The change in volume per atom of Ba2ZrTiO6 (P4/mmm) is to be brought to -7.70 %, within 0.30 %, by choice of the pressure. Runs at several settings are calculated with PBEsol in VASP. Only the settings 4, 8, 12 and 16 GPa can be used for the runs.

A starting run at 12 GPa yields -5.97 %. This is too high, and with one run it is not yet known which way to go. A second run is made at 8 GPa, giving -4.19 %. About 15.9 GPa is obtained as a linear estimate from the last two runs. 16 GPa is the nearest setting available, and -7.59 % is found there. Since the tolerance is satisfied, the search stops at this point, after three runs.